The task is to find the strain along [100] under uniaxial stress at which TiTa5C6 (Cmmm) has a density of 13.020 g/cm³, to within 0.020 g/cm³. Calculations with PET-MAD-S 1.6, run in UPET, are used for this. Only the settings -1.5, -0.75, 0, +0.75 and +1.5 % can be computed.

The search starts at 0 %. The result there is 12.941 g/cm³. Result so far: too low. Physical basis for the next step: stretching a crystal usually lowers its density. Next setting: -1.5 %, giving 13.095 g/cm³. A linear estimate gives about -0.77 %. The next run uses the nearest available setting, -0.75 %, and yields 13.019 g/cm³. The target is reached at -0.75 %, with 13.019 g/cm³, after three runs in total.